There are 8 sheets that contain sulfur to choose from. We want one with an interlayer binding energy of 0.3089 J/m², give or take 0.0090 J/m². Each candidate is calculated in turn with rev-vdW-DF2 in Quantum ESPRESSO 7.5.

The layer spacing of every candidate is already known from earlier calculations. Here they are.

```
candidate                         form  layer spacing (Å)
NiSO             turned 180°, O over O              4.502
HfSeS              parallel, Se over S              6.607
In2SeS             parallel, S over In              8.273
WS2                 parallel, S over S              6.819
TaS2       parallel, S over a deeper S              5.896
SnSeS           turned 180°, Se over S              6.855
MoSeS        parallel, S over a hollow              6.363
SnTeS             parallel, Te over Te              6.329
```

Earlier results for sheets that contain sulfur show a pattern. Those with a larger layer spacing mostly have a lower interlayer binding energy. This guides the choice of the next candidate.

First up is WS2, with an interlayer binding energy of 0.2296 J/m².

To bring the value up, we need a smaller layer spacing. SnTeS has 6.329 Å and gives 0.3136 J/m².

This crystal is the one that was sought, and the search stops.